We seek the share of Ga replaced by In at which the band gap of Ga2TeS2 (I4_1md) comes to 1.98 eV, within 0.03 eV. Each run is a calculation with optPBE-vdW in VASP 6.6.1. Only the settings 0, 25, 50, 75 and 100 % can be computed.

The first run, at 100 %, gives 1.42 eV. With the first run at the edge of the range and its value too low, one side of the range is closed. The next run is at 75 %. Its value is 1.49 eV. A further step in the same direction is needed. The run at 50 % gives 1.56 eV.

The value moved toward the target without reaching it. We therefore go on to 25 %, which yields 1.76 eV. The last step went the right way but not far enough. The next run, further on at 0 %, gives 1.99 eV. The result falls within the tolerance around the target. The search is complete after five runs. Interpolation puts the setting for exactly 1.98 eV at about 1.1 %.